The question to be answered is which of 12 crystals of space group P2 has a band gap of 0.74 eV, within 0.10 eV. The band gap is calculated for one candidate at a time with PBE in GPAW. The table below lists the formation energy of the candidates, taken from earlier calculations.

```
candidate   formation energy (eV/atom)
GaGeBiTe4                        -0.11
LaScSi2Ge2                       -0.44
YSc2AlN4                         -1.52
ZrWGe4                           -0.22
ZrHfGe2O8                        -2.43
Hf2SiSnO8                        -2.69
YTaNbAlO8                        -2.97
TaVTe4Se4                        -0.34
NbVMoSi6                         -0.48
Y2TaNbO8                         -3.23
SiGeTeS3                         -0.35
TaNbAl2O8                        -2.83
```

For crystals of space group P2, earlier results indicate that the band gap is mostly smaller where the formation energy is higher. This trend is used in choosing the next candidate. The first candidate is NbVMoSi6, and its band gap is found to be 0.00 eV. This is too low, so a crystal with a lower formation energy is taken next: YSc2AlN4, whose formation energy is -1.52 eV/atom. It gives 0.69 eV. This result is within the tolerance of the target, so the search among the crystals is complete.